Sought is the one among 10 crystals that contain potassium whose formation energy equals -0.390 eV/atom within 0.090 eV/atom. Each candidate is calculated in turn with PBE using GPAW 26.7.0. Known values of mean nearest-neighbour distance, from earlier calculations, are collected in the table below for all candidates.

| candidate | mean nearest-neighbour distance (Å) |
|---|---|
| K2ReI4Cl2 (I4/mmm) | 2.8675 |
| K2AgF4 (C2/m) | 2.3389 |
| KScZn2F8 (Cm) | 2.0349 |
| K2NbBiO6 (Fm-3m) | 2.1881 |
| K5Sr2P3 (Fmmm) | 3.3171 |
| KCuWN2 (P-4m2) | 2.2201 |
| K2MgCl4 (I4/mmm) | 2.6799 |
| K2Sn2SbP (P3m1) | 3.0070 |
| KScNb2O6 (P4/mmm) | 2.1425 |
| K2Au2I3Cl3 (Fmm2) | 2.6737 |

In earlier results for crystals that contain potassium, those with a larger mean nearest-neighbour distance were mostly the ones with a higher formation energy. This is used to pick the next candidate.

For KScNb2O6, the first candidate, the result is -2.474 eV/atom. This is too low, so a crystal with a larger mean nearest-neighbour distance comes next: K2Sn2SbP, whose mean nearest-neighbour distance is 3.0070 Å. It gives -0.333 eV/atom. That is close enough to -0.390 eV/atom, so the search stops after two runs.